**Finding a target effective electron mass among crystals of space group R3m that contain phosphorus**

Among 9 crystals of space group R3m that contain phosphorus, one is sought whose effective electron mass lies within 0.050 mₑ of 0.294 mₑ. Candidates are calculated one after the other, using PBE in VASP.

For each candidate, the band gap is known from earlier calculations. The values follow.

| candidate | band gap (eV) |
|---|---|
| NaScPBr | 2.10 |
| K4BeAsP | 0.99 |
| Ti2AlNi2P | 0.35 |
| Al3InAs3P | 0.90 |
| Al2Ga2BP5 | 0.77 |
| CsScPBr | 1.80 |
| KScPBr | 2.12 |
| GaBSbP | 0.71 |
| RbScPBr | 2.10 |

Earlier data on crystals of space group R3m that contain phosphorus link the band gap to the effective electron mass. A larger band gap there mostly means a larger effective electron mass. This directs the search.

Starting with Al3InAs3P gives 0.092 mₑ. Too low. K4BeAsP is chosen next for its larger band gap of 0.99 eV. The result is 0.279 mₑ. This crystal is the one sought. The search ends.